Search among crystals of space group P312 for a wanted band gap

This search went through 10 crystals of space group P312 to find one with a band gap of 2.10 eV, within 0.10 eV, with the band gap obtained for each candidate in turn from PBE calculations in GPAW.

Before the search began, we collected the mean nearest-neighbour distance of each candidate from earlier calculations, as shown in the table.

<table>
<tr><th>candidate</th><th>mean nearest-neighbour distance (Å)</th></tr>
<tr><td>NaCaLaBr6</td><td>2.9587</td></tr>
<tr><td>LiMgAlF6</td><td>1.8840</td></tr>
<tr><td>SrMoSnO6</td><td>2.0260</td></tr>
<tr><td>BaMoGeO6</td><td>2.0181</td></tr>
<tr><td>MoSnPbO6</td><td>2.0274</td></tr>
<tr><td>Cd2BiAsS6</td><td>2.5228</td></tr>
<tr><td>Ti6V3WSi6</td><td>2.5361</td></tr>
<tr><td>SrNbAsO6</td><td>1.9670</td></tr>
<tr><td>TaNbAl10</td><td>2.8057</td></tr>
<tr><td>CaMoSnO6</td><td>2.0091</td></tr>
</table>

For crystals of space group P312, earlier results had shown that the mean nearest-neighbour distance and the band gap mostly moved in opposite directions, with a larger mean nearest-neighbour distance giving a smaller band gap. We relied on this when choosing.

The search began with Ti6V3WSi6. Its band gap was calculated as 0.00 eV. Since the value was too low, the next candidate had a smaller mean nearest-neighbour distance. This was MoSnPbO6, with a mean nearest-neighbour distance of 2.0274 Å, and it gave 0.91 eV. With the result too low, we chose LiMgAlF6, whose mean nearest-neighbour distance of 1.8840 Å was smaller. Its calculation gave 7.45 eV. A straight line through the last two results put the target at a mean nearest-neighbour distance of about 2.0013 Å. Of the candidates left, CaMoSnO6 came nearest, at 2.0091 Å, and it gave 1.97 eV. The value fell short of the target, so the search turned to a crystal with a smaller mean nearest-neighbour distance, SrNbAsO6 at 1.9670 Å. The result was 2.27 eV. The search ended without a match. From the results so far and the rule that guided the search, the wanted crystal was expected to have a mean nearest-neighbour distance between 1.9670 Å and 2.0091 Å, but none of the untried candidates fell in that range. The closest result was that of CaMoSnO6, at 1.97 eV.